**A screen of crystals of space group C2 for a target band gap**

Using PBEsol in GPAW, we went through 11 crystals of space group C2 one candidate at a time, looking for one with a band gap of 0.53 eV, within 0.04 eV. The following table collects the mean nearest-neighbour distance for each candidate, as obtained in earlier calculations.

| candidate | mean nearest-neighbour distance (Å) |
|---|---|
| TaInAs | 2.6630 |
| TaSiGe | 2.5994 |
| HfTaSi2Ge2 | 2.6209 |
| YInSi2O7 | 1.7423 |
| Mg2Ag4GeSnSe8 | 2.5171 |
| GaIn3Cd2S8 | 2.3979 |
| Cd2Ge2AsP3 | 2.4015 |
| Zn2Sn2SbAs3 | 2.5138 |
| CdHg2Se3 | 2.5546 |
| Si5Ge6Pb | 2.4235 |
| LiAgP2Te6 | 2.5844 |

In earlier results for crystals of space group C2, candidates with a larger mean nearest-neighbour distance mostly had a smaller band gap, so we let the mean nearest-neighbour distance steer the search.

1. The search starts with TaSiGe, which gives 0.00 eV.
2. Since the value is too low, the next candidate should have a smaller mean nearest-neighbour distance. We chose Zn2Sn2SbAs3, with 2.5138 Å, and found 0.00 eV.
3. Being below the target, this calls for a candidate with a smaller mean nearest-neighbour distance. Cd2Ge2AsP3, at 2.4015 Å, gives 0.52 eV.

The result falls within the tolerance, so this is the crystal the search was after.